Matching a prescribed ionisation energy within a set of films that contain aluminium

Calculations with revTPSS in VASP are used, one candidate at a time, to find which of 16 films that contain aluminium has an ionisation energy of 3.7 eV to within 0.1 eV. Relaxed structures were taken from a prior step with PBEsol. From earlier calculations, the band gap is available for every candidate. These values appear in the table that follows.

| candidate | crystal structure | film | band gap (eV) |
|---|---|---|---|
| Al4Ga3In2N9(010) | – | 14 Å, In at the surface | 0.3 |
| YAlN2(11-20) | R-3m | 9.6 Å | 1.4 |
| Al2GaN3(010) | – | 14 Å, Al at the surface | 2.4 |
| Al2InAsP2(11-20) | P3m1 | 8.0 Å | 1.2 |
| Al2AsP(11-20) | R3m | 13.8 Å | 0.9 |
| AlGa2SbAs2(100) | Imm2 | 4.1 Å | 1.1 |
| InAlN2(110) | P4/mmm | 4.4 Å | 0.2 |
| Al2InAs2P(100) | I-4m2 | 4.1 Å | 1.6 |
| Al3SbAs2(010) | Imm2 | 12.4 Å | 0.5 |
| TaAlO4(100) | C2/m | 11.6 Å | 4.1 |
| AlIn2N3(010) | Imm2 | 15.2 Å | 0.6 |
| LiAlO2(001) | P4_12_12 | 4.7 Å | 3.7 |
| AlBP2(11-20) | R3m | 8.8 Å | 0.5 |
| AlGaInSb3(11-20) | P3m1 | 8.9 Å | 0.7 |
| AlN(10-10) | wurtzite | 13.5 Å | 2.9 |
| AlInTeC(11-20) | R3m | 7.7 Å | 1.1 |

The choice of the next candidate draws on earlier results for films that contain aluminium: there, a larger band gap mostly accompanies a higher ionisation energy. A first calculation for AlGa2SbAs2(100) yields 5.0 eV. Since the value is too high, a crystal with a smaller band gap is chosen next. This is InAlN2(110), with 0.2 eV, and it gives 3.7 eV. The tolerance is satisfied, which identifies this crystal as the one the search was looking for.